This search looked for the pressure at which GaInS2 (P-6m2) had a mean nearest-neighbour distance of 2.417 Å, within 0.001 Å. All runs used r2SCAN+D3(BJ)-ATM in the unnamed code. Only the settings 0, 0.5, 1, 1.5 and 2 GPa were accessible to the calculations.

At 0.5 GPa, the first calculation gave 2.425 Å. The result was too high, and it is known that pressure usually brings the atoms closer together. The search therefore moved to 1.5 GPa, which gave 2.417 Å. This was close enough to the target, and we stopped the search at that point.